## Picking a crystal from the crystals that contain niobium by its formation energy

Target: a formation energy of -2.7311 eV/atom, within 0.1000 eV/atom, among 14 crystals that contain niobium. Calculations are LDA in VASP, one candidate per run.

Here is the mean nearest-neighbour distance of each candidate, as known from earlier work:

```
candidate	structure	mean nearest-neighbour distance (Å)
ZrNb4N5	I4/mmm	2.1670
Nb3Au	Pm-3n	2.6578
LaScNb2O8	C2	1.9495
Nb3V2CN4	R-3m	2.1149
NbW3O8	C222	1.9690
HfNbGe2O8	I-4m2	1.8233
Na2TaNbO6	Amm2	1.9386
TiNb2CoCu6	P4mm	2.4568
TaNb2WO8	Cmm2	1.9969
TaNb2CN2	C2	2.2105
TiTaNbMo3	Cmm2	2.6865
SrLi2TaNbO7	I4mm	2.0172
TaNbSi	P3m1	2.5279
NbCu2BrN2	P-6m2	2.1004
```

Among crystals that contain niobium, a larger mean nearest-neighbour distance has mostly gone with a higher formation energy in earlier results, so I let that guide the choice.

I started with NbW3O8 and got -2.3990 eV/atom.

Too high. I moved to Na2TaNbO6, whose mean nearest-neighbour distance is smaller (1.9386 Å), and got -2.6986 eV/atom.

That matches -2.7311 eV/atom within tolerance, so I have my crystal.